The aim is the share of Y replaced by Sc at which YAg (CsCl type) has a longitudinal speed of sound of 3.89 km/s, within 0.02 km/s. Runs with PET-OMAD-S in UPET are used to find it. Runs are available only at 0, 25, 75 and 100 %.

The search starts at 75 %, which gives 4.22 km/s. This is too high, and one run does not show which way to go. A second run at 0 % gives 3.83 km/s. With the target between the values at 0 % and 75 %, the run at 25 % comes next and gives 3.94 km/s. Settings 0 % and 25 % are neighbours, and the target of 3.89 km/s lies between their results. Neither result falls within the tolerance. The closest is 25 %, with 3.94 km/s. A linear interpolation between the two reaches the target at about 14 %.